This record covers a search among 10 crystals of space group Pm-3m for a density of states near the Fermi level of 0.677 states/eV per atom within 0.020 states/eV per atom. The density of states near the Fermi level of each candidate was calculated individually, using MS2 in VASP.

The mean nearest-neighbour distance of each candidate was already known from earlier calculations and is listed below.

<table>
<tr><th>candidate</th><th>mean nearest-neighbour distance (Å)</th></tr>
<tr><td>Ca3GeAs</td><td>2.96</td></tr>
<tr><td>Ti4C3N</td><td>2.15</td></tr>
<tr><td>Y3AlO</td><td>2.55</td></tr>
<tr><td>Ta3WC4</td><td>2.21</td></tr>
<tr><td>Hf4C3N</td><td>2.29</td></tr>
<tr><td>Sc3SnC</td><td>2.45</td></tr>
<tr><td>Ca3GeN</td><td>2.59</td></tr>
<tr><td>Ti3AlB</td><td>2.30</td></tr>
<tr><td>LaB6</td><td>1.85</td></tr>
<tr><td>Y3InO</td><td>2.57</td></tr>
</table>

The choice was guided by earlier results for crystals of space group Pm-3m, among which a larger mean nearest-neighbour distance mostly went with a higher density of states near the Fermi level.

1. Sc3SnC was calculated first. Its density of states near the Fermi level came out at 0.487 states/eV per atom.
2. With the result too low, the search moved to a larger mean nearest-neighbour distance: Ca3GeN (2.59 Å), which gave 0.728 states/eV per atom.
3. A straight line through the last two results put the target at a mean nearest-neighbour distance of about 2.56 Å. Of the remaining candidates, Y3InO came nearest (2.57 Å) and gave 0.589 states/eV per atom.

Result: no crystal found. The rule used for the search, together with the results obtained, indicated a mean nearest-neighbour distance between 2.57 Å and 2.59 Å. None of the candidates not yet tried lay within those limits. The closest was Ca3GeN, at 0.728 states/eV per atom. In total, three runs were made.